Searching crystals of space group C2/m for a target formation energy

Which of 13 crystals of space group C2/m has a formation energy of -0.52 eV/atom, within 0.07 eV/atom? Candidates are calculated one at a time with PBE in VASP. Below, each candidate with its mean atomic mass, which is known beforehand.

```
candidate	mean atomic mass (u)
HfTaNb2N4	75.16
HfSi3O8	32.56
NbMo3N4	54.60
Ta2NbAlCo8	79.44
CoNiSb6	106.02
ZrTi2MoC4	41.37
Sm2Fe17C2	60.67
Mg4ZnS5	32.29
Lu2CoGe2	110.83
Mg2GeSn2O8	37.43
ScV5Ge5	60.26
Ta4NbVC4	91.57
InAg	111.34
```

Earlier results for crystals of space group C2/m show that those with a higher mean atomic mass mostly have a higher formation energy. This guides the choice among the candidates.

The search starts with Mg4ZnS5, whose formation energy comes out at -1.24 eV/atom. Below target, so the next pick is ScV5Ge5, whose mean atomic mass, 60.26 u, is higher. Result: -0.42 eV/atom. The two most recent results, joined by a straight line, point to a mean atomic mass of roughly 56.85 u. NbMo3N4, with 54.60 u, is the nearest remaining candidate, and its calculation gave -0.57 eV/atom. Found it. This crystal meets the tolerance after three runs.